# On the electron affinity of films that contain tellurium and the search for a target value

Among 10 films that contain tellurium, we seek one with an electron affinity of 4.6 eV within 0.1 eV. The electron affinity is calculated for one candidate at a time with HSE06 in VASP. The crystal structures entering these calculations had been optimized with PBEsol.

Previously calculated values of the band gap are available for all candidates and are reported in the table that follows.

| candidate | crystal structure | film | band gap (eV) |
|---|---|---|---|
| MnCdTe2(11-20) | P3m1 | 4.5 Å | 2.544 |
| MgCdTeS(11-20) | R3m | 8.6 Å | 2.774 |
| BaTe3(100) | P-42_1m | 11.9 Å | 1.506 |
| PdPtTe4(001) | P2_1/c | 6.6 Å | 0.554 |
| Ge3SnTe4(010) | Cm | 4.2 Å | 0.800 |
| KAgTe(100) | P4/nmm | 14.2 Å | 1.628 |
| GaAgTe2(110) | I-42d | 6.7 Å | 1.458 |
| Mg4TeSeS2(11-20) | P3m1 | 8.4 Å | 3.361 |
| Ge2SnTe2Se(010) | Cm | 6.3 Å | 0.602 |
| PbTe(001) | rock salt | 16.1 Å | 1.171 |

Within films that contain tellurium, a larger band gap has mostly been found together with a smaller electron affinity in previous results, and this observation informs which candidate is examined next.

We begin with KAgTe(100), for which the electron affinity comes out as 2.4 eV. The result being too low, the search proceeds to PdPtTe4(001), whose band gap of 0.554 eV is smaller. It returns 4.6 eV. This crystal is therefore the one sought, and the search ends after two runs.